### Target effective hole mass across crystals of three elements

This search looks for an effective hole mass of 2.98 mₑ, within 0.10 mₑ, among 14 crystals of three elements, calculating one candidate at a time with PBE in VASP. Earlier calculations give the band gap of each candidate:

```
candidate	band gap (eV)
Zr3HfS8 (I-42m)	0.96
MnCd3S4 (Amm2)	0.55
Ca4S3O (Pm-3m)	2.24
Li3AsO4 (Pmn2_1)	4.17
Sc3In2N5 (R-3m)	1.20
Ge5Se2S3 (Imm2)	0.64
LiRhO2 (R-3m)	1.34
Al5BiSb4 (I-4m2)	0.85
SrPbF4 (R-3m)	4.64
B2PN (R3m)	0.32
MgNb2O6 (P4_2/mnm)	2.17
NbTl3Se4 (I-43m)	2.11
TaNO (P2_1/c)	1.92
Cd6Te5Se (P31m)	0.53
```

The choice draws on earlier results for crystals of three elements: there, a larger band gap usually comes with a larger effective hole mass.

The search starts with SrPbF4, which gives 5.41 mₑ.

The value exceeds the target, which points to a smaller band gap. Ca4S3O, with 2.24 eV, gives 0.79 mₑ.

A larger band gap should raise the result, so Li3AsO4 (4.17 eV) follows and gives 2.99 mₑ.

This crystal is the one sought, and the search ends.